### Biaxial strain in the (001) plane needed for a chosen density in MnNiSb (half-Heusler)

Which biaxial strain in the (001) plane brings the density of MnNiSb (half-Heusler) to 8.03 g/cm³ within 0.01 g/cm³? Runs with LDA in SIESTA answer this. We can only run the calculations at 0, +0.75, +1.5 and +2.25 %.

First run: +2.25 %, giving 7.97 g/cm³. So far the result is too low. We know that stretching a crystal usually lowers its density. This points to +1.5 %, which gives 8.03 g/cm³. That is close enough to 8.03 g/cm³. The search stops after two runs.